Calculations with MACE-MPA-0 in MACE are used to find the pressure that gives MgSc2GeO6 (P2_1/c) a volume per atom of 10.042 Å³, with a tolerance of 0.040 Å³. Runs are available at 0, 5, 10 and 15 GPa and at no intermediate or further settings.

The first run, at 0 GPa, gives 10.339 Å³. The result so far is too high. Since pressure lowers the volume per atom, the next run used 10 GPa, which gave 9.771 Å³. Drawing a straight line through the last two points puts the target near 5.2 GPa. The run at 5 GPa, the nearest available setting, gives 10.033 Å³. This is sufficiently close to the target of 10.042 Å³, so the search ends after three runs.

The table below records each of the runs described above in the sequence in which they were carried out.

| pressure (GPa) | volume per atom (Å³) |
|---|---|
| 0 | 10.339 |
| 10 | 9.771 |
| 5 | 10.033 |